## Setting the pressure to hit a target lattice parameter a for YAl7N8 (P4/mmm)

The lattice parameter a of YAl7N8 (P4/mmm) should come to 2.9927 Å, within 0.0010 Å. I searched for the pressure that does this, using PBEsol in VASP 6.6.1. We can only run it at 0, 1.5, 3 and 4.5 GPa.

First I tried 1.5 GPa. The result was 3.0062 Å. We are too high at this point. It is known that pressure usually shortens the lattice parameters. That points to 4.5 GPa, which gives 2.9925 Å.

This lies within the tolerance of the target. The search took two runs. Interpolating between runs, exactly 2.9927 Å would be reached at about 4.46 GPa.